Question: at which biaxial strain in the (001) plane does the density of SrHfO3 (I4/mcm) reach 7.59 g/cm³, within 0.01 g/cm³? Calculations with PBE in VASP 6.6.1 answer it. Runs are possible only at -2.4, -1.6, -0.8 and 0 %.

A first run at 0 % yields 7.50 g/cm³. Because stretching a crystal usually lowers its density, a value that is too low points to -0.8 % as the next setting. It gives 7.59 g/cm³. This meets the target of 7.59 g/cm³ within tolerance, and no further runs are needed.